**Determination of the pressure that sets the lattice parameter b of GaIn2As2P (Immm)**

The aim is to find the pressure at which GaIn2As2P (Immm) has a lattice parameter b of 5.582 Å, within 0.005 Å. The lattice parameter b is calculated with PET-OMat-S in UPET. Only the settings 0, 1, 2 and 4 GPa are accessible to the calculations.

At 0 GPa, the first calculation yields 5.613 Å. The current value is too high. Since pressure usually shortens the lattice parameters, the next run moves to 1 GPa, which gives 5.583 Å. This meets the target of 5.582 Å within the tolerance, and the search is complete after two runs.